### Reaching a target mean nearest-neighbour distance in Cd6Te4SeS (P3) by varying the strain along [1-100] under uniaxial stress

At which strain along [1-100] under uniaxial stress does the mean nearest-neighbour distance of Cd6Te4SeS (P3) come to 2.690 Å, within 0.001 Å? This is determined here by calculations with r2SCAN, carried out in VASP. Runs can be performed at -2.4, -1.2, 0, +1.2 and +2.4 %, and at no settings in between.

At -2.4 %, the first calculation gives a value of 2.682 Å.

At this point the result is too low. It is known that stretching a crystal usually moves its atoms apart. This points the search toward 0 %, where the value is 2.688 Å.

A linear estimate from the last two results places the target near +0.8 %, so the next run is at +1.2 %, the closest available setting. It yields 2.691 Å.

Since this falls within the tolerance, the search is finished.